Here we search 12 crystals of space group P4/mmm that contain carbon for one with a Fermi velocity of 6.792 ×10⁵ m/s, with a tolerance of 0.100 ×10⁵ m/s. Each step is an LDA calculation in SIESTA for a single candidate. The table below lists the volume per atom of each candidate, taken from earlier calculations.

| candidate | volume per atom (Å³) |
|---|---|
| ZrNbC2 | 11.643 |
| HfTiC2 | 10.970 |
| Zr2CN | 12.099 |
| HfTaC2 | 11.316 |
| TaNbC2 | 10.825 |
| Zr2PC | 15.204 |
| ZrTaC2 | 11.531 |
| NbAlC2 | 10.256 |
| V2CN | 8.473 |
| ZrTiC2 | 11.243 |
| ZrVC2 | 10.673 |
| TiVC2 | 9.138 |

Earlier results for crystals of space group P4/mmm that contain carbon show that those with a larger volume per atom mostly have a higher Fermi velocity. We can use this to guide our choice. The first candidate is ZrTiC2, and its Fermi velocity comes out as 4.996 ×10⁵ m/s. Since the value falls short, we look for a larger volume per atom. Zr2CN has 12.099 Å³, and its result is 8.077 ×10⁵ m/s. A linear estimate from the last two results suggests a volume per atom of about 11.742 Å³. Among the crystals still left, ZrNbC2 is nearest, at 11.643 Å³. Its result is 6.786 ×10⁵ m/s. We are now close enough to the target of 6.792 ×10⁵ m/s, and this crystal is the one we wanted.